## Finding the pressure that gives TiO2 (P6_3/mmc) the lattice parameter a we want

Our task is to find the pressure at which TiO2 (P6_3/mmc) has a lattice parameter a of 5.942 Å, within 0.007 Å. We shall do this by running LAK calculations in VASP 6.6.1. Runs are possible at 0, 2, 4, 6 and 8 GPa, and at no other settings in between or beyond these.

At 2 GPa, the first run comes out at 5.904 Å.

At the moment the value is too low. It helps to recall that pressure usually shortens the lattice parameters. Following this, we choose 0 GPa, and the result is 5.945 Å.

The result is close enough to the target value of 5.942 Å, so no further runs are needed.

If we interpolate between runs, the value would be exactly 5.942 Å at roughly 0.15 GPa.